### Searching among crystals of three elements for a chosen refractive index at 589 nm

Among 10 crystals of three elements, I looked for one with a refractive index at 589 nm of 3.366 within 0.030, calculating the refractive index at 589 nm with HSE06 in VASP 6.6.1 for one candidate at a time. The band gap of every candidate is known from earlier calculations and is given in the following table.

| candidate | structure | band gap (eV) |
|---|---|---|
| CaTiO3 | cubic perovskite | 3.4 |
| Mg3ZnS4 | P-43m | 4.1 |
| GeSiO3 | cubic perovskite | 3.5 |
| NaNbO3 | P4mm | 3.1 |
| ZnSnP2 | I-42d | 1.7 |
| CaHF | P4_222 | 4.6 |
| Ca4H3F5 | P-43m | 6.4 |
| SrTiO3 | cubic perovskite | 3.3 |
| Ba3SnO4 | Amm2 | 2.5 |
| CaHF | half-Heusler | 6.2 |

Earlier results for crystals of three elements show that those with a larger band gap mostly have a lower refractive index at 589 nm. I used this trend to guide the choice of candidates. The first candidate was Ca4H3F5, for which I obtained a refractive index at 589 nm of 1.559. The result lies below the target, which calls for a smaller band gap. I took ZnSnP2, at 1.7 eV, and its calculation gave 3.362. This matches the target of 3.366 within the tolerance, so the search ended here after two runs.